To identify the strain along [100] under uniaxial stress giving a volume per atom of 23.879 Å³ (tolerance 0.050 Å³) for Na2CaIN (P4/mmm), we performed PBE calculations in CP2K at several settings. Runs are available at -3, -1.5, 0, +1.5 and +3 % and at no other settings.

The first run, at 0 %, gives 23.403 Å³.

Because stretching a crystal usually gives it more volume, a result that is too low points towards +1.5 %. The calculation at that setting gives 23.630 Å³.

From the last two runs, a linear estimate puts the target at approximately +3.1 %. At +3 %, the closest available setting, the value is 23.858 Å³.

The search therefore ends at +3 %, with 23.858 Å³, after three runs.

All runs described above are summarised below, in the order in which they were performed.

| strain (%) | volume per atom (Å³) |
|---|---|
| 0 | 23.403 |
| 1.5 | 23.630 |
| 3 | 23.858 |